Biaxial strain in the (110) plane needed for the target volume per atom of GeSn (zinc blende)

Using r2SCAN in VASP 6.6.1, we search for the biaxial strain in the (110) plane at which the volume per atom of GeSn (zinc blende) equals 28.46 Å³ within 0.05 Å³. At present, runs can be done only at -2.25, -1.5, -0.75 and 0 %.

The first run, at 0 %, gives 28.76 Å³. So far the result is too high, and stretching a crystal usually gives it more volume. The search therefore moves to −0.75 %, giving 28.44 Å³. This is close enough to the target, and the search ends after two runs. Interpolated between runs, exactly 28.46 Å³ corresponds to about −0.703 %.